Exercise: search 11 crystals of space group C2/m for a formation energy of -0.54 eV/atom. The tolerance is 0.10 eV/atom. We calculate one candidate at a time with PBEsol in VASP.

The following table lists the mean atomic mass of each candidate, which is known beforehand.

<table>
<tr><th>candidate</th><th>mean atomic mass (u)</th></tr>
<tr><td>SrC2</td><td>37</td></tr>
<tr><td>In2NiAu</td><td>121</td></tr>
<tr><td>HfCoNiSi2</td><td>70</td></tr>
<tr><td>Mg4ZrGeO8</td><td>28</td></tr>
<tr><td>GaBiO3</td><td>65</td></tr>
<tr><td>V2NiO6</td><td>29</td></tr>
<tr><td>Sc2Ti2O7</td><td>27</td></tr>
<tr><td>HfW2SnSe8</td><td>108</td></tr>
<tr><td>VMoSi4</td><td>43</td></tr>
<tr><td>Li4MgPbO4</td><td>32</td></tr>
<tr><td>AlGaSbAs</td><td>73</td></tr>
</table>

For crystals of space group C2/m, earlier results link the mean atomic mass to the formation energy. A higher mean atomic mass mostly comes with a higher formation energy. The search follows this trend. Step 1: calculate Li4MgPbO4. The result is -1.75 eV/atom. The result falls short of the target. The next candidate should have a higher mean atomic mass. We take GaBiO3, whose mean atomic mass is 65 u, and obtain -1.56 eV/atom. The last result lies below the target. We pick HfW2SnSe8, since its mean atomic mass of 108 u is higher. Its result is -0.53 eV/atom. This is within the tolerance. So this crystal is the one we were looking for.